We look for the biaxial strain in the (111) plane at which LiH (rock salt) has an electronic permittivity of 4.78. A deviation of up to 0.01 is accepted. Each run is a PBEsol calculation with Quantum ESPRESSO. Runs can be done at -3, -2, -1 and 0 % and nowhere else. Any answer has to come from one of these settings.

We start at −3 %. The result is 4.83. Run one sat at the edge of the available settings. The value it gave was too high. So the search can only move one way from here. Next up is −2 %, which gives 4.78. This matches 4.78 within the tolerance. No further runs are needed.